Here the question is at which biaxial strain in the (100) plane the density of GeSnTe2 (P4/mmm) comes to 6.314 g/cm³ (within 0.010 g/cm³). Calculations with PBEsol in VASP 6.6.1 provide the answer. Runs are available at -1, 0, +1 and +2 % and at no other settings.

At +1 %, the starting point, the result is 6.405 g/cm³.

The value so far is too high. Since stretching a crystal usually lowers its density, the next run moved to +2 %, which gave 6.316 g/cm³.

The result falls within the tolerance, so this setting is the one we keep.